**Share of Ti replaced by Hf that gives Ti3VO8 (Cm) the wanted density**

The workflow varies the share of Ti replaced by Hf for Ti3VO8 (Cm). It stops when the calculated density is within 0.2 g/cm³ of 3.8 g/cm³. All runs use PET-OMat-S+D3(BJ) in UPET 0.3.1. The available settings are limited to 0, 33.3, 66.7 and 100 %.

The search starts at 100 %. The result is 7.1 g/cm³. With 66.7 %, the second run gives 6.1 g/cm³. It is chosen because the first run, made at the end of the range, gave a value that is too high. Only one side of the range was left to search. The value approached the target but did not reach it. The setting is moved further, to 0 %. There the value is 3.7 g/cm³. The result matches the target of 3.8 g/cm³ within the tolerance. No further runs are needed.